Among 11 films with (100) faces that contain nitrogen, a crystal with a minimum direct gap of 2.8 eV (tolerance 0.1 eV) is sought. Each candidate is calculated separately with r2SCAN in VASP. The candidates and their mean nearest-neighbour distance, as obtained in earlier calculations:

```
candidate       crystal structure    film  mean nearest-neighbour distance (Å)
YSc2InN4(100)              I4/mmm   4.6 Å                                2.193
GaAlN2(100)                Pca2_1   5.4 Å                                1.807
InAlN2(100)                Pna2_1   8.6 Å                                1.891
NaNO2(100)                   Imm2   8.9 Å                                1.544
Li2CN2(100)                I4/mmm   3.7 Å                                1.527
Hf2N2O(100)                  C2/m   4.4 Å                                2.029
Ca2ZnN2(100)               I4/mmm   3.6 Å                                1.979
CsCSN(100)                   Pnma  15.9 Å                                1.791
La2BiN(100)                P4/nmm   4.8 Å                                2.482
YScInN3(100)                 C2/m  14.7 Å                                2.213
Sr4CoCuN4(100)               C2/m  18.6 Å                                2.092
```

Earlier results for films with (100) faces that contain nitrogen show that those with a larger mean nearest-neighbour distance mostly have a smaller minimum direct gap. This guides the choice of candidates. Candidate 1: Sr4CoCuN4(100). Calculated minimum direct gap: 0.2 eV. To raise the result, NaNO2(100) is chosen, whose mean nearest-neighbour distance is smaller (1.544 Å). Its value is 2.8 eV. This is the crystal that was looked for. No further candidates are examined.